Which of 13 crystals of four elements reaches a minimum direct gap of 1.02 eV, within 0.20 eV? To answer this, the minimum direct gap is calculated with r2SCANh in VASP, one candidate after another. The calculations start from crystal structures that had already been relaxed with r2SCAN. The search can draw on the mean atomic mass, known for every candidate and set out in the table below.

```
candidate    structure  mean atomic mass (u)
BaTiSi3O9        P-6c2                  29.5
KScHf2O6         I-42m                  53.7
Sc2TaNbO8           P2                  41.0
Sc2Ga3InN6       P-3m1                  41.5
LaScAl2O6        P-3m1                  33.4
Sc2Al3B3N8          Pm                  19.7
AlIn5Sb3As3       P3m1                  99.3
Ga3In2As4P         R3m                  76.9
Ba2CuAg3O4        C2/m                  72.6
Mg2ZnCdS4           Cm                  44.3
Y2Al3B3N8           Pm                  25.2
SrHfFe2O6           R3                  47.4
Ba2TiSnO6       P4/mmm                  53.7
```

For crystals of four elements, earlier results indicate that a higher mean atomic mass mostly comes with a smaller minimum direct gap. This relation is used to direct the search.

1. The first candidate is Ba2CuAg3O4, and its minimum direct gap is calculated to be 2.78 eV.
2. The result is too high, so a candidate with a higher mean atomic mass is needed, and AlIn5Sb3As3, at 99.3 u, gives 0.23 eV.
3. The result is too low, so a candidate with a lower mean atomic mass is needed, and Ga3In2As4P, at 76.9 u, gives 0.90 eV.

With this result, the crystal in question is identified as the one that was sought, after three runs in total.